## Which of the crystals of space group Cm has the wanted Young's modulus

Here the question is which of 14 crystals of space group Cm gives a Young's modulus of 74.4 GPa. A deviation of 3.0 GPa is allowed. The Young's modulus is calculated candidate by candidate, using PBEsol in the unnamed plane-wave code.

Earlier calculations give the mean nearest-neighbour distance of each candidate. The table lists them.

| candidate | mean nearest-neighbour distance (Å) |
|---|---|
| Al3In5As4P4 | 2.47 |
| CuAg2Se3C3N3 | 1.55 |
| ZnCd3Te2SeS | 2.52 |
| Al5GaAs3P3 | 2.39 |
| MgZn4S2O3 | 2.05 |
| Ga3InP4 | 2.38 |
| Zn2Cd4Te3Se3 | 2.56 |
| Mg2Cd2SeS3 | 2.48 |
| InCdAgSe3 | 2.59 |
| SiGe | 2.38 |
| In3Sn | 2.86 |
| Al3Ga2InAs2P4 | 2.39 |
| MgZn2Te2Se | 2.55 |
| AlGaIn2As4 | 2.50 |

Earlier results for crystals of space group Cm show a trend. Those with a larger mean nearest-neighbour distance mostly have a lower Young's modulus. This guides the choice.

First comes AlGaIn2As4. Its result is 84.0 GPa. Too high. The next candidate needs a larger mean nearest-neighbour distance. That is InCdAgSe3, at 2.59 Å. Its result is 39.4 GPa. A linear estimate from the last two results gives a mean nearest-neighbour distance of about 2.52 Å. ZnCd3Te2SeS is nearest among those left. Its mean nearest-neighbour distance is 2.52 Å, and it gives 45.8 GPa. In all, three runs were made. None of them gave the wanted crystal. By the rule that guided the search, its mean nearest-neighbour distance should be between 2.50 Å and 2.52 Å. No untried candidate has a mean nearest-neighbour distance in that range. The closest value, 84.0 GPa, was found for AlGaIn2As4.